**Selection of sheets that contain tellurium by electron affinity**

The aim was to find which of 8 sheets that contain tellurium had an electron affinity of 4.32 eV, within 0.04 eV. The electron affinity was calculated for one candidate at a time with r2SCAN in GPAW 26.7.0. The structures used here had first been relaxed with r2SCAN+D3(BJ). Before the search, the band gap of each candidate was already known from earlier calculations:

| candidate | form | band gap (eV) |
|---|---|---|
| InTe | 2 layers | 1.347 |
| GaTe | single layer | 1.850 |
| Bi2Te3 | single layer | 1.295 |
| As2Te3 | single layer | 0.681 |
| BiSbTe2Se | single layer | 0.932 |
| Sn4TeSe4S3 | single layer | 1.017 |
| Hf2TeSeS2 | 2 layers | 0.295 |
| MoTeSe | 4 layers | 0.623 |

Earlier results for sheets that contain tellurium showed that those with a larger band gap mostly had a smaller electron affinity. This guided the choice of candidates.

The first candidate was InTe, with an electron affinity of 3.96 eV. Being too low, this pointed to a crystal with a smaller band gap. The choice was Sn4TeSe4S3, with 1.017 eV, and it gave 5.25 eV. The straight line through the two latest results met the target at a band gap of about 1.255 eV, and Bi2Te3, at 1.295 eV, was the nearest candidate left. It gave 4.31 eV. The value was within the tolerance, so this crystal was taken as the result of the search.